We seek, among 10 crystals with the zinc-blende structure, a crystal with an estimated Vickers hardness of 8.23 GPa to within 0.40 GPa. Each candidate is calculated in turn with optB88-vdW, using CP2K 2026.2. Previous calculations have already established the mean nearest-neighbour distance of the candidates, and these values are listed here.

```
candidate	mean nearest-neighbour distance (Å)
GaP	2.39
SnC	2.22
AlSb	2.70
AlP	2.38
SiGe	2.43
AlAs	2.48
GaAs	2.50
GaN	1.98
SiSn	2.64
SiC	1.90
```

Earlier results for crystals with the zinc-blende structure show that those with a larger mean nearest-neighbour distance mostly have a lower estimated Vickers hardness. This guides the choice among the candidates. The search starts with SiC, and the result is 29.54 GPa. The value is above the target, and the next candidate is therefore SiSn, whose mean nearest-neighbour distance of 2.64 Å is larger. Its result is 5.70 GPa. The last two results, read as a straight line, place the target at a mean nearest-neighbour distance of about 2.56 Å. This points to GaAs, the nearest of the remaining candidates at 2.50 Å, which gives 5.67 GPa. Contrary to the rule of thumb, GaAs takes the result further from the target, which shows that the mean nearest-neighbour distance is not the only factor at work. We continue the search all the same. As the last result is too low, we move to SiGe, whose mean nearest-neighbour distance is smaller at 2.43 Å, and obtain 8.45 GPa. This meets the target 8.23 GPa within the tolerance, and the search among the crystals concludes after four runs.